For SrTi2PbO6 (P4/mmm), we look for the pressure at which the mean nearest-neighbour distance comes to 2.101 Å, allowing a deviation of 0.002 Å. Each run uses r2SCAN in VASP 6.6.1. Calculations are available only at the following settings: 0, 3, 6, 9 and 12 GPa.

We begin at 0 GPa and obtain 2.121 Å.
Physics tells us that pressure usually brings the atoms closer together. With the current value too high, the search moves to 3 GPa, which gives 2.110 Å.
A straight line through the last two runs reaches the target at about 5.5 GPa. The nearest available setting is 6 GPa, which gives 2.100 Å.
We have reached the target of 2.101 Å within the tolerance, so we stop.